Among 11 films with (010) faces, one with an ionisation energy of 5.400 eV, within 0.090 eV, is sought. Calculations use r2SCAN+rVV10 in the unnamed plane-wave code, one candidate per run. Structural relaxation was done separately, with r2SCAN, prior to these calculations.

Band gap for each candidate, from earlier calculations:

| candidate | crystal structure | film | band gap (eV) |
|---|---|---|---|
| SnPb4Te2S3(010) | I4mm | 9.3 Å | 0.544 |
| Al2Ga2AsP3(010) | Cm | 7.9 Å | 1.550 |
| CdPbAsP(010) | Cc | 12.9 Å | 0.393 |
| GaIn3P4(010) | Cm | 8.2 Å | 1.597 |
| TaVO5(010) | P2_1/m | 5.6 Å | 2.442 |
| ZnCd2Hg3Te3S3(010) | Cm | 19.5 Å | 0.424 |
| PbSO3(010) | P2_1/m | 5.3 Å | 3.752 |
| LiCoF4(010) | P2_1/c | 9.6 Å | 0.889 |
| Cu2GeSe3(010) | Cc | 11.9 Å | 0.307 |
| Cd2Hg3Te3Se2(010) | Cm | 9.2 Å | 1.156 |
| CrIn2TeO8(010) | Cmmm | 3.4 Å | 0.254 |

Within films with (010) faces, earlier results link a larger band gap to a higher ionisation energy in most cases. The selection relies on this. Candidate 1: Al2Ga2AsP3(010). Result: 5.736 eV. To bring the value down, a crystal with a smaller band gap is taken: Cd2Hg3Te3Se2(010), at 1.156 eV. Its result is 5.456 eV. The target of 5.400 eV is met by this crystal, and the search stops here.